On locating a prescribed shear modulus among crystals of three elements

It is asked which of 12 crystals of three elements has a shear modulus of 75.26 GPa, within 5.00 GPa. The shear modulus is calculated with PET-OMAD-S in UPET for one candidate at a time.

From earlier calculations, the volume per atom is known for each of the candidates. The table below gives these values.

| candidate | volume per atom (Å³) |
|---|---|
| BaHfPt2 (Amm2) | 25.081 |
| HfTiN (Cmmm) | 13.540 |
| TiGaN2 (P4/mmm) | 9.460 |
| YSc5N6 (C2/m) | 11.678 |
| ZrHfAu4 (C2/m) | 18.063 |
| GaSbP6 (R3m) | 18.842 |
| TiZnIr2 (P4/mmm) | 13.894 |
| Ta2SiGe (Pmmm) | 15.948 |
| HfSi3C4 (Amm2) | 11.712 |
| Pt3PbS4 (Pmmm) | 20.953 |
| NbIn3N4 (Pm-3m) | 12.196 |
| Zr3HfGa2 (Fmm2) | 19.562 |

The choice is guided by a trend seen in earlier results for crystals of three elements: among them, a larger volume per atom mostly goes with a lower shear modulus.

The first candidate is HfSi3C4, for which a shear modulus of 89.92 GPa is obtained.

A crystal with a larger volume per atom is needed because the last value is too high. The choice falls on HfTiN (volume per atom 13.540 Å³), which gives 123.97 GPa.

For HfTiN, the result departs from the target instead of approaching it. The volume per atom therefore cannot be the sole guide, and the search goes on. A crystal with a larger volume per atom is needed because the last value is too high. The choice falls on ZrHfAu4 (volume per atom 18.063 Å³), which gives 38.67 GPa.

A straight line through the last two results places the target at a volume per atom of about 16.123 Å³. Of the candidates left, Ta2SiGe comes nearest, with 15.948 Å³, and it gives 60.47 GPa.

A straight line through the last two points meets the target at a volume per atom of about 14.513 Å³. The candidate nearest to this among those left is TiZnIr2 (13.894 Å³), which gives 71.27 GPa.

The result lies within the tolerance of the target, so this is the crystal that was looked for, and the search is concluded after five runs.